To find the biaxial strain in the (0001) plane that gives LaGa2Pt3 (P6/mmm) a density of 12.83 g/cm³ (within 0.02 g/cm³), I ran a series of WC calculations in GPAW 26.7.0. Only the following settings can be run: 0, +1, +2 and +3 %.

I started at 0 %, which gives 13.16 g/cm³. Here it helps to recall that stretching a crystal usually lowers its density. The value is currently too high, so the next run uses +2 % and gives 12.84 g/cm³. That falls within the tolerance around the target, which ends the search.